Searching crystals that contain indium for a wanted mean nearest-neighbour distance

We search 9 crystals that contain indium for a mean nearest-neighbour distance of 1.9534 Å, allowing 0.0300 Å either way. One candidate at a time, the mean nearest-neighbour distance is calculated with PET-MAD-S 1.6 in UPET.

The mean atomic mass of the candidates is already available and is listed here.

```
candidate     structure  mean atomic mass (u)
In2Cu         CdI2 type                 97.73
BaIn2P2        P6_3/mmc                 85.78
In2Ge2O7          Fd-3m                 44.26
Ga2In3Sb4As          Cm                104.59
Sc3AlIn2N6         C2/m                 39.63
Al2GaInSb4        P-4m2                 90.69
Ga3In2As4N          R3m                 75.25
AlGaIn2As2N2         Pm                 63.03
AlGaIn2N4            Pm                 47.80
```

When choosing among crystals that contain indium, it helps that a higher mean atomic mass has mostly gone with a larger mean nearest-neighbour distance in earlier results for such crystals. We let this guide the search.

The first candidate is In2Cu, and its mean nearest-neighbour distance comes out at 2.6945 Å.

The value lies above the target, so we turn to AlGaIn2N4, whose mean atomic mass of 47.80 u is lower. It comes out at 1.9650 Å.

This is the crystal that meets the target, found after two runs.